Among 9 crystals that contain indium, one with a density of 11.84 g/cm³, within 0.30 g/cm³, is sought. Candidates are calculated one at a time with HSE06 in the unnamed plane-wave code.

Already known for each candidate is the mean atomic mass, listed as follows.

```
candidate           mean atomic mass (u)
In4Cu4TeSe3S4 (P1)                    75
Sc3InN4 (P-43m)                       38
InAg7 (Fm-3m)                        109
AlGaIn2Se4 (I-42m)                    80
La2ScInO6 (R-3)                       53
InP (zinc blende)                     73
InSe (rock salt)                      97
InAuPd2 (P4/mmm)                     131
InCuTe2 (I-42d)                      108
```

Since earlier results for crystals that contain indium mostly pair a higher mean atomic mass with a higher density, the search is steered accordingly.

The search starts with InP, which gives 4.71 g/cm³.

Since the result is too low, InAuPd2 is taken next, with its higher mean atomic mass of 131 u. It gives 13.09 g/cm³.

The last two results, joined by a straight line, point to a mean atomic mass of about 122 u. Of the remaining crystals, InAg7, with 109 u, is closest and gives 9.94 g/cm³.

After three runs, the search closes without a match. The guiding rule and the data gathered point to a mean atomic mass between 109 u and 131 u, but none of the remaining candidates lies there. The nearest value obtained was that of InAuPd2, at 13.09 g/cm³.